We want the pressure at which PdPtSiGe (Pm) has a lattice parameter c of 6.0266 Å, give or take 0.0050 Å, and find it with PBEsol in VASP. Any answer must be taken from the settings that can actually be run, which are 0, 2.5, 5 and 10 GPa.

We start at 10 GPa, which gives 5.9580 Å. The current value is too low. It is known that pressure usually shortens the lattice parameters, so 5 GPa is the sensible next step. The run at 5 GPa gives 5.9999 Å.

Drawing a straight line through the last two results puts the target at roughly 1.8 GPa. We therefore run at 2.5 GPa, the closest setting available, and get 6.0234 Å. The result lies within the tolerance, which ends the search after three runs.